To establish the strain along [1-100] under uniaxial stress that gives GeC (R-3m) a volume per atom of 12.621 Å³ (tolerance 0.010 Å³), a series of PBEsol calculations was performed with GPAW 26.7.0. Runs are available at 0, +1, +2 and +3 % and at no other settings.

The first calculation, at 0 %, gave 12.339 Å³.
The current result was too low, and given that stretching a crystal usually gives it more volume, the appropriate next setting was +1 %. This run returned 12.429 Å³.
From a linear estimate through the last two runs, the target should be reached at roughly +3.1 %. At +3 %, the closest accessible setting, the value was 12.614 Å³.
With this value inside the tolerance, the search was concluded.